For ScAgSe2 (P-3m1), the question is what biaxial strain in the (0001) plane gives a density of 5.876 g/cm³, within 0.007 g/cm³. Runs at different settings were calculated in CP2K with rev-vdW-DF2. No settings other than -0.75, 0, +0.75 and +1.5 % can be used in the calculations.

At 0 %, the first calculation gives 5.925 g/cm³.

At this stage the value is too high. Since stretching a crystal usually lowers its density, the search moved to +1.5 %, and the calculation there gave 5.829 g/cm³.

Drawing a straight line through the last two results puts the target at about +0.77 %. The closest available setting is +0.75 %, and there the value is 5.876 g/cm³.

Since this lies within the tolerance, no further runs are needed.